Screening crystals that contain indium for a target volume per atom

Among 16 crystals that contain indium, the one with a volume per atom of 22.7 Å³, within 0.1 Å³, was sought by calculating one candidate after another with GFN1-xTB in tblite.

The following table gives the known mean atomic mass of each candidate.

```
candidate	mean atomic mass (u)
Al3InP4 (Cm)	39.96
Al3InP4 (Amm2)	39.96
Al2In2AsP3 (Amm2)	56.43
AlIn3P4 (I2_12_12_1)	61.92
AlGaInP3 (Cc)	50.74
Ga5InAs3P3 (P31m)	65.09
In4As3P (I-42m)	89.38
In4P3N (P-43m)	70.78
Al2GaIn3As6 (P3m1)	76.47
Al2In4SbP5 (Cm)	65.82
AlGa2In3As3P3 (P31c)	69.05
Ga2In2SbP3 (P3m1)	72.97
Ga3InSbAs3 (Cm)	83.81
Ga2InAs2P (I-4m2)	72.51
GaIn6As6N (R3m)	87.30
AlGa3In2P6 (C2)	54.30
```

Since earlier results for crystals that contain indium mostly pair a higher mean atomic mass with a larger volume per atom, candidates were chosen with this in mind.

Starting with AlGa3In2P6, the calculation yields 23.2 Å³.

To bring the value down, the search moves to a lower mean atomic mass and takes AlGaInP3 (50.74 u), which gives 23.1 Å³.

Being too high, the result leads to Al3InP4 (Cm), a candidate with a lower mean atomic mass of 39.96 u. Its calculation gives 22.7 Å³.

The value is close enough to 22.7 Å³ to identify this crystal as the one sought, after three runs.